This section searches for the pressure that gives TaNbCN (Cm) a lattice parameter a of 7.661 Å, with a tolerance of 0.002 Å. All runs use PET-OMAD-S, as implemented in UPET. The available settings are limited to 0, 1.5, 3, 4.5 and 6 GPa.

The first run, at 6 GPa, gives 7.638 Å. It is known that pressure usually shortens the lattice parameters. With the value so far too low, the search moves to 4.5 GPa, which yields 7.650 Å. A straight line through the last two runs reaches the target at about 3.1 GPa. The nearest available setting is 3 GPa, which gives 7.661 Å. With this result inside the tolerance, the search is complete after three runs.

The table below lists all runs described above, in the order in which they were performed.

```
pressure (GPa)	a (Å)
6	7.638
4.5	7.650
3	7.661
```